I want to know at which pressure the density of YNbO4 (P-4m2) reaches 6.42 g/cm³, within 0.03 g/cm³. I answer this with SCAN calculations in VASP. The available runs cover 0, 5, 10, 15 and 20 GPa and nothing in between.

The run at 15 GPa comes out at 6.31 g/cm³.

At this point the value was too low, and it is known that pressure raises the density. Following that, I tried 20 GPa, which gave 6.43 g/cm³.

This result meets the target within the tolerance, and two runs were enough.

By interpolation between runs, the value would be exactly 6.42 g/cm³ at about 19.58 GPa.